Reaching a target band gap in H3C4S2NO (P-1) by adjusting the pressure

This section asks what pressure brings the band gap of H3C4S2NO (P-1) to 1.158 eV. A tolerance of 0.010 eV applies, and the calculations use PBEsol+D3(BJ) in GPAW. Before these calculations, all structures had been relaxed with HSE06+D3. The accessible settings are limited to 0, 0.5, 1 and 1.5 GPa.

At 0 GPa, the first calculation gives 1.247 eV. The opening run, at an outermost setting, returned a value above the target. All remaining candidates lie on one side of it. The search continues with 1 GPa, which gives 1.095 eV. Fitting a straight line through the last two runs suggests about 0.59 GPa. At 0.5 GPa, the nearest available setting, the value is 1.163 eV. With this value the target is reached within the tolerance. The search is complete.